The task is to find the shear strain between [010] and [001] at which TiSi (Pnma) has a mean nearest-neighbour distance of 2.459 Å, to within 0.001 Å, using calculations with r2SCAN in the unnamed code. The set of possible settings is fixed: runs can be made at 0, +1.5, +3 and +4.5 %, but not at any other value.

The first calculation, at 0 %, yields 2.476 Å.

Since the first run already sat at an end of the range and came out too high, the search can only move the other way. +1.5 % gives 2.470 Å.

Fitting a straight line through the last two runs, we expect the target at about +4.3 %, so the next run is at +4.5 %, the nearest possible setting. It gives 2.448 Å.

A straight line through the last two runs reaches the target at about +3.0 %. The nearest available setting is +3 %, and it gives 2.459 Å.

The result is within the accepted tolerance, so we can stop.